Our task concerns GaSb (zinc blende). We look for the shear strain between [110] and [001] at which its mean nearest-neighbour distance is 2.6566 Å, within 0.0020 Å. The calculations use r2SCAN and run in VASP 6.6.1. Only the following settings can be chosen for a run: 0, +2.25, +4.5 and +6.75 %.

First we try +2.25 %. We obtain 2.6433 Å.

We are too low. A single run cannot show the right direction. The second run, at +4.5 %, gives 2.6314 Å.

A straight line through the two latest points crosses the target at roughly -0.3 %. So we go to 0 %, the nearest setting. This gives 2.6556 Å.

We have hit the target within the tolerance. The search is over.